**Crystals of space group P-3m1: locating a target maximum zone-centre phonon frequency without LO shift**

Among 13 crystals of space group P-3m1, the one sought has a maximum zone-centre phonon frequency without LO shift of 511 cm⁻¹, allowing 20 cm⁻¹. Its maximum zone-centre phonon frequency without LO shift is obtained candidate by candidate with MACE-MPA-0 in MACE.

Each candidate's mean nearest-neighbour distance, taken from earlier calculations, is shown in the following table.

| candidate | mean nearest-neighbour distance (Å) |
|---|---|
| AlInCu2S4 | 2.2297 |
| In3Ag2 | 2.8856 |
| Hf2TiC2N | 2.2470 |
| Ba2SrZr3O9 | 2.2894 |
| AlAuTe2 | 2.9138 |
| NiPdBi2 | 2.7487 |
| AlGaCu2O4 | 1.8988 |
| Hf4Cr2BN | 2.4290 |
| ZrTa2Si3 | 2.5763 |
| Fe3Ir6Si2Ge | 2.5027 |
| CdCu2SnO4 | 1.9254 |
| CuPdSn2 | 2.6953 |
| Ti2NbO6 | 2.0926 |

Among crystals of space group P-3m1, a larger mean nearest-neighbour distance has mostly gone with a lower maximum zone-centre phonon frequency without LO shift in earlier results, and the search uses this to choose.

1. AlGaCu2O4 comes first. Its maximum zone-centre phonon frequency without LO shift is 724 cm⁻¹.
2. With the result too high, AlInCu2S4 is chosen for its larger mean nearest-neighbour distance of 2.2297 Å. It returns 462 cm⁻¹.
3. Linear estimate: a mean nearest-neighbour distance near 2.1678 Å. The closest remaining candidate is Ti2NbO6, at 2.0926 Å, with a result of 510 cm⁻¹.

The search ends here, since this crystal meets the target of 511 cm⁻¹.